**Band gap among crystals of 5 elements**

Among 12 crystals of 5 elements, one is sought whose band gap equals 2.384 eV, to within 0.200 eV. Candidates are calculated one after another with HSE06, using VASP. Structural relaxation preceded these calculations and was performed with PBEsol.

The candidates and their known values of the mean atomic mass are presented in the following table.

```json
[
  {"candidate": "Al2GaInAs3P", "structure": "Amm2", "mean atomic mass (u)": 62},
  {"candidate": "CuAg3Hg2Sn2Te8", "structure": "C2", "mean atomic mass (u)": 128},
  {"candidate": "Zr2Zn2CuAg3Se8", "structure": "C2", "mean atomic mass (u)": 83},
  {"candidate": "Sr4Sc2TaNbO12", "structure": "I4/mmm", "mean atomic mass (u)": 45},
  {"candidate": "SrZrTiPbO6", "structure": "P4mm", "mean atomic mass (u)": 53},
  {"candidate": "NaLaZrHfO6", "structure": "Cm", "mean atomic mass (u)": 53},
  {"candidate": "BaSrHfSnO6", "structure": "I-4", "mean atomic mass (u)": 62},
  {"candidate": "Li2HgSiTeSe3", "structure": "Cm", "mean atomic mass (u)": 76},
  {"candidate": "Zn6Be2TeSeS6", "structure": "Pm", "mean atomic mass (u)": 51},
  {"candidate": "La4Cu2AgAuSe8", "structure": "P2", "mean atomic mass (u)": 101},
  {"candidate": "Ba4HfTi2SnO12", "structure": "I4/mmm", "mean atomic mass (u)": 57},
  {"candidate": "ScInSiGeO7", "structure": "P1", "mean atomic mass (u)": 34}
]
```

In crystals of 5 elements, a higher mean atomic mass has usually been associated with a smaller band gap. This observation, limited to crystals of 5 elements, guides the order in which candidates are examined.

The search begins with CuAg3Hg2Sn2Te8, for which the calculation gives 0.286 eV.

Because this value is below the target, the next calculation concerns La4Cu2AgAuSe8, whose mean atomic mass is lower, at 101 u. It returns 1.742 eV.

Joining the last two results by a straight line indicates a mean atomic mass of roughly 89 u for the target. The nearest remaining candidate is Zr2Zn2CuAg3Se8 (83 u), which gives 1.751 eV.

As the result is too low, Al2GaInAs3P is chosen next, its mean atomic mass of 62 u being lower. It produces 1.343 eV.

The calculation for Al2GaInAs3P departs from the target rather than approaching it. This indicates that other factors besides the mean atomic mass play a part. The search goes on. Since the value falls short of the target, the search turns to a crystal with a lower mean atomic mass, namely Sr4Sc2TaNbO12 (45 u). The result is 2.264 eV.

The value lies within the tolerance of the target, and the crystal sought has been identified after five runs.